# Searching among crystals that contain oxygen for a crystal with a set band gap

Which of 15 crystals that contain oxygen has a band gap of 1.131 eV, within 0.200 eV? I calculate the band gap with LDA in GPAW, one candidate at a time. For the structures, I used the result of a relaxation with PBEsol done before these runs. The candidates and their known mean atomic mass are as follows.

```
candidate,structure,mean atomic mass (u)
KLiO2,P6_3/mmc,20
TaO2,P4_2/mnm,71
La2O3,Pbcn,65
KScTi2O6,I-42m,28
SiO2,P1,20
ZrSnPb2O6,R3m,72
CsLiNb2O6,R32,42
TaNbAl2Pb4O12,I4/mmm,67
Li2O,antifluorite,10
CsSbP2O8,P-3,37
CaSO4,Cmcm,23
WO2,rutile,72
MgZnO2,Pmn2_1,30
HfZnO3,R-3,58
Au2IO3,R-3m,95
```

For crystals that contain oxygen, earlier results link a higher mean atomic mass to a lower value of band gap in most cases. I pick candidates with this in mind.

1. The first candidate is TaO2, with a band gap of 0.000 eV.
2. Too low, so I move to a lower mean atomic mass and pick HfZnO3 (58 u). The result is 3.936 eV.
3. From the last two results, a linear estimate puts the target at a mean atomic mass of about 67 u. Among the remaining crystals, TaNbAl2Pb4O12 is closest with 67 u. It gives 1.057 eV.

This crystal meets the target, and I end the search.